Calculations with PBE in SIESTA 5.4.2 are made, one candidate after another, to find which of 11 crystals of the WC type reaches a lattice parameter c of 4.1305 Å within 0.0800 Å.

Each candidate is listed below with its mean atomic mass, a quantity already known:

| candidate | mean atomic mass (u) |
|---|---|
| LiAg | 57.41 |
| TaN | 97.48 |
| CuIr | 127.88 |
| ZrTi | 69.55 |
| NbN | 53.46 |
| WN | 98.92 |
| NbCu | 78.23 |
| AgRu | 104.47 |
| TiO | 31.93 |
| LiPd | 56.68 |
| VN | 32.47 |

The selection is guided by a trend found earlier for crystals of the WC type: those with a higher mean atomic mass tend to have a larger lattice parameter c. The first candidate is TiO, for which the lattice parameter c comes out as 2.8367 Å. Being too low, this result points to a crystal with a higher mean atomic mass. The choice falls on ZrTi (69.55 u), which yields 4.9167 Å. A straight line through the preceding two results points to a mean atomic mass of about 55.33 u. The candidate nearest this value is LiPd (56.68 u), for which 4.1601 Å is obtained. The search thus ends with this crystal, whose value matches the target of 4.1305 Å within the tolerance.